## Finding the shear strain between [110] and [001] at which BaTiO3 (cubic perovskite) reaches a target minimum direct gap

We seek the shear strain between [110] and [001] at which the minimum direct gap of BaTiO3 (cubic perovskite) reaches 1.89 eV within 0.01 eV, using calculations with PBE in FLEUR. Before the calculations, each structure was relaxed with PBEsol. Runs exist for 0, +0.75, +1.5 and +2.25 % and for no other setting.

We start at +1.5 %, which gives 1.85 eV. This is too low, and one run does not show which way to go, so a second run is made at 0 %. It gives 1.93 eV.

A linear estimate from the last two runs puts the target at about +0.75 %. The nearest setting available is +0.75 %, which gives 1.89 eV. The target of 1.89 eV is thus met within tolerance, after three runs.